Calculations with LDA in CP2K 2026.2 are made one candidate at a time, to find which of 12 crystals of space group P-4m2 has a minimum direct gap of 1.590 eV, within 0.100 eV.

For every candidate, the mean atomic mass is known in advance, as follows.

```
candidate     mean atomic mass (u)
SiSnS4                       45.84
Si5Sn3                       62.07
AlBN2                        16.45
Rb2Ge2Br3Cl3                 66.23
Cd2TeS                       96.12
TiSi2SnO8                    29.23
Cd4Te3Se                    113.93
ZnCd3Te4                    114.13
Al2SbP                       51.67
ZnSnP2                       61.51
KYMgN2                       36.06
MgZnTe2                      86.22
```

A useful pattern holds for crystals of space group P-4m2 in earlier results: a higher mean atomic mass mostly comes with a smaller minimum direct gap.

A calculation for SiSnS4 opens the search and yields 1.308 eV.

Since the value is below the target, KYMgN2 follows, its mean atomic mass of 36.06 u being lower. It returns 1.648 eV.

That matches the target of 1.590 eV, so this crystal is the one sought.